## SiGe3 (R3m): share of Ge replaced by Sn required for a target density

For SiGe3 (R3m), the aim is a density of 5.01 g/cm³, within 0.05 g/cm³, by adjusting the share of Ge replaced by Sn. Each run is calculated with GFN1-xTB in tblite. Calculations are available only at 0, 33.3, 66.7, 83.3 and 100 %.

The initial run at 33.3 % yields 4.76 g/cm³.

With the value too low and only one run so far, a second run at 0 % is needed. It yields 4.30 g/cm³.

A straight line through the last two runs reaches the target at about 51 %. The nearest available setting, 66.7 %, gives 5.03 g/cm³.

This is close enough to the target, and three runs suffice.